The target is a density of 3.893 g/cm³ for SiC (rock salt). A deviation of up to 0.008 g/cm³ is acceptable. We change the biaxial strain in the (001) plane and calculate with PET-MAD-S 1.6 in UPET 0.3.1. Only the following settings can be chosen for a run: 0, +1, +2 and +3 %.

Let us start with 0 %. The result is 4.056 g/cm³. The current value is too high. Here the physics helps, since stretching a crystal usually lowers its density. The next setting is therefore +2 %. It gives 3.950 g/cm³. From the last two runs, a linear estimate gives about +3.1 %. The nearest available setting is +3 %. It yields 3.897 g/cm³. The result is close enough to the target of 3.893 g/cm³. We can stop the search now.